The aim is to find the pressure at which Zr2Hf2SeS7 (Cm) has a density of 5.33 g/cm³, within 0.04 g/cm³. The density is calculated with HSE06 in VASP. The available settings are limited to 0, 2, 4 and 8 GPa.

We start at 0 GPa, which gives 4.93 g/cm³. Given that pressure raises the density and that the present value is too low, the next run uses 2 GPa. Its result is 5.14 g/cm³. Drawing a straight line through the last two results gives about 3.8 GPa for the target. We use 4 GPa, the nearest available setting, and obtain 5.32 g/cm³. With this result inside the tolerance, the search is complete after three runs.